# Looking for a target band gap among crystals of space group C2

This search goes through 13 crystals of space group C2 to find one with a band gap of 3.480 eV, within 0.200 eV. The band gap is calculated for one candidate at a time, using RPBE in GPAW 26.7.0. The structures used here come from an earlier relaxation with PBEsol. The table below gives the mean atomic mass of each candidate, which is known beforehand.

| candidate | mean atomic mass (u) |
|---|---|
| HfSiGe2O8 | 40 |
| Si5Ge2C3 | 32 |
| Mg2ZnCdW4O16 | 51 |
| In2Au2Te3O3 | 105 |
| Zn6TeSe3S2 | 68 |
| LaYTaNbO8 | 52 |
| LaYNb2O8 | 45 |
| TaCrP8 | 48 |
| LuYMg | 96 |
| In2Au2S3O3 | 77 |
| SiGe2SnO8 | 35 |
| Pb3As2O8 | 69 |
| SiGeO4 | 27 |

The choice is guided by a trend seen in earlier results for crystals of space group C2: the ones with a higher mean atomic mass mostly have a smaller band gap.

Starting with Zn6TeSe3S2, we get 1.564 eV.

Since that falls short, we go for a lower mean atomic mass. HfSiGe2O8, with a mean atomic mass of 40 u, gives 4.572 eV.

A straight line through the last two results puts the target at a mean atomic mass of about 50 u. Of the candidates left, Mg2ZnCdW4O16 comes nearest (51 u), and it gives 3.162 eV.

Drawing a straight line through the last two points, the target should be near a mean atomic mass of 49 u. We take TaCrP8 (48 u), the nearest one left, and get 0.000 eV.

For TaCrP8, the value went the wrong way despite the rule of thumb. Clearly the mean atomic mass does not tell the whole story, but we keep going. To bring the value up, we choose a crystal with a lower mean atomic mass, namely LaYNb2O8 (45 u). The result is 3.630 eV.

The result falls inside the tolerance, so this crystal is the one we were after.